### Finding the share of As replaced by Sb that gives PbAs2O6 (P-31m) a chosen mean nearest-neighbour distance

This section looks for the share of As replaced by Sb that gives PbAs2O6 (P-31m) a mean nearest-neighbour distance of 1.9486 Å, allowing a tolerance of 0.0040 Å. The calculations were carried out with PBEsol in GPAW. It should be said that runs could only be carried out at 0, 25, 50, 75 and 100 %, and no intermediate settings were considered.

I started at 75 %, which gives 2.0091 Å. As the value is too high and the right direction is not yet known, the next run was at 100 %. It gives 2.0625 Å. The last two runs, joined by a straight line, point to about 47 %. At 50 %, the closest setting to that, the value is 1.9570 Å. The last step went the right way but not far enough, so the next run was further on, at 0 %. It gives 1.9343 Å. A linear estimate from the last two runs puts the target at roughly 31 %, so the next run was at 25 %, the closest setting available. It gives 1.9464 Å. This is close enough to 1.9486 Å to meet the tolerance, and so the search ended.